This example asks at which share of S replaced by Se the density of HgS (Pnma) equals 7.96 g/cm³, to within 0.03 g/cm³. We answer it by calculations in VASP 6.6.1 with r2SCAN+D3(BJ). Calculations are available only at the following settings: 0, 25, 50, 75 and 100 %.

The first run, at 50 %, gives 8.15 g/cm³. This lies above the target. To learn which way the value moves, we add a run at 0 %, and it gives 7.81 g/cm³.

Taking the last two runs and joining them with a straight line, we expect the target at roughly 22 %. The closest available setting, 25 %, gives 7.97 g/cm³. The search therefore ends after three runs, since the result is within the tolerance.

For reference, the runs described above are collected in the following table, in the order they were carried out.

```
share replaced (%)  density (g/cm³)
50                             8.15
0                              7.81
25                             7.97
```